The aim was to find the biaxial strain in its plane at which PbO (single layer) has a film height of 2.31 Å, to within 0.01 Å, using SevenNet-0 calculations in SevenNet. Calculations are available only at -2, -1, 0, +1 and +2 %, so the answer is limited to these settings.

The first run, at 0 %, gives 2.38 Å. Since the value is too high and one run cannot tell which way to go, we checked -2 % as well and found 2.44 Å. By a linear estimate from the last two results the target lies near +2.3 %, so the next run was at +2 %, the closest available, giving 2.31 Å. With this the target of 2.31 Å is met within the tolerance, and the search is complete.